Using revPBE in SIESTA 5.4.2, we look for the pressure at which HfWMo2N4 (P2/m) reaches a density of 12.09 g/cm³, allowing a deviation of 0.01 g/cm³. Runs exist for 0, 2, 4, 6 and 8 GPa and for no other settings, so the question has to be answered on this grid.

We start at 8 GPa and obtain 12.13 g/cm³. As pressure raises the density, and the present value is too high, the search moves towards 4 GPa. With this setting we obtain 11.99 g/cm³.

A linear estimate based on the last two runs places the target at roughly 6.9 GPa. At 6 GPa, the closest setting we can use, the result is 12.06 g/cm³. Since 6 GPa and 8 GPa are adjacent settings and the target of 12.09 g/cm³ lies between their results, the search cannot be refined any further. Neither result is within the tolerance. We report 6 GPa as the closer one, with 12.06 g/cm³. Drawing a straight line between the two results, the target would be reached at about 6.9 GPa.